Among 14 crystals of space group Immm that contain oxygen, the aim is to find a crystal with a density of 5.6 g/cm³, within 0.1 g/cm³. The calculations use LDA in SIESTA and treat one candidate at a time. The following table lists the candidates and their mean atomic masses, which are already known.

| candidate | mean atomic mass (u) |
|---|---|
| V2MoSnO8 | 37.04 |
| Ge3SnO8 | 38.72 |
| SiGe3O8 | 31.16 |
| AlO | 21.49 |
| Na2NiO2 | 27.33 |
| WSiGe2O8 | 40.43 |
| SiGeSn2O8 | 38.84 |
| GaO | 42.86 |
| VSn3O8 | 44.59 |
| NbVSn2O8 | 42.44 |
| K2PdO2 | 43.32 |
| Ba2PdO3 | 71.51 |
| Ca2CuO3 | 31.95 |
| HfNb3O8 | 48.77 |

Among crystals of space group Immm that contain oxygen, a higher mean atomic mass has mostly gone with a higher density in earlier results, and the search uses this as a guide.

1. For the first candidate, WSiGe2O8, the calculated density is 7.1 g/cm³.
2. The result lies above the target. The next candidate therefore has a lower mean atomic mass: Na2NiO2, at 27.33 u, which gives 3.9 g/cm³.
3. The last two results, joined by a straight line, point to a mean atomic mass of about 34.29 u. Running Ca2CuO3 (31.95 u), the nearest remaining, gives 4.5 g/cm³.
4. According to a straight line through the last two results, a mean atomic mass of about 40.42 u should meet the target. The closest of the remaining crystals is SiGeSn2O8, with 38.84 u, which gives 6.3 g/cm³.
5. A straight line through the last two results puts the target at a mean atomic mass of about 36.16 u. Of the candidates left, V2MoSnO8 comes nearest (37.04 u), and it gives 5.8 g/cm³.

Taken together, the results so far and the rule that guided the search place the mean atomic mass of the wanted crystal between 31.95 u and 37.04 u. None of the candidates still untried falls within that interval, so the search ends here after five runs. The closest result was that of V2MoSnO8, at 5.8 g/cm³.